Calculations with PBE, run in VASP, are used to find the pressure at which TaVO5 (Pm) has a band gap of 0.75 eV to within 0.03 eV. Runs can be performed only at 0, 5, 10, 15 and 20 GPa.

The first run, at 10 GPa, gives 0.99 eV. Too high, but a single run cannot show which way to go. A second run at 5 GPa gives 0.73 eV. That meets the target of 0.75 eV within the tolerance, and the search stops after two runs. An exact value of 0.75 eV would lie at roughly 5.38 GPa, interpolated between runs.